The task: find one of 12 crystals that contain antimony whose effective electron mass is 0.46 mₑ, within 0.02 mₑ. We calculate candidates one by one with LDA in SIESTA. All structures are first relaxed with r2SCAN. Only then do we compute the values. We already know the band gap of every candidate from earlier calculations. Here they are.

| candidate | band gap (eV) |
|---|---|
| Li3SbS4 (I-43m) | 1.69 |
| Al2SbAs (Pmm2) | 0.91 |
| Li3SbO4 (P-43n) | 2.39 |
| Al4SbAs2P (R3m) | 0.46 |
| Al5SbAs4 (Imm2) | 0.90 |
| CsRbAgSbCl6 (F-43m) | 1.17 |
| Ga6SbAs2P3 (Pm) | 0.31 |
| Al4Ga2Sb5As (Cm) | 0.42 |
| Sr2Ca2BiSbO (I4mm) | 0.86 |
| Na3SbO4 (P-43n) | 2.32 |
| K3SbCl6 (Fm-3m) | 3.21 |
| K3SbO4 (P-43n) | 2.61 |

Earlier data on crystals that contain antimony show a trend. Those with a larger band gap mostly also have a larger effective electron mass. We let this trend guide the search. Candidate one is Na3SbO4. The calculation gives 0.39 mₑ. The result lies below the target. The next candidate needs a larger band gap. We take K3SbO4 (2.61 eV) and get 0.46 mₑ. This is the crystal we are looking for, so the search ends.